The target is a uniaxial stress of -1.997 GPa for Al3CoIr2 (C2/m), with a tolerance of 0.200 GPa. We vary the strain along [010] under uniaxial stress and compute each setting with SevenNet-0 in SevenNet. We restrict the calculations to the settings -2.4, -1.2, +1.2 and +2.4 %, since the setup admits no others.

Starting at +1.2 %, we find 0.962 GPa. So far the value is too high. We know that more stretching needs more tensile stress. The next run therefore uses -2.4 % and returns -2.061 GPa. With this result inside the tolerance around the target of -1.997 GPa, the search concludes after two runs. Interpolating between the runs, we place exactly -1.997 GPa at about -2.32 %.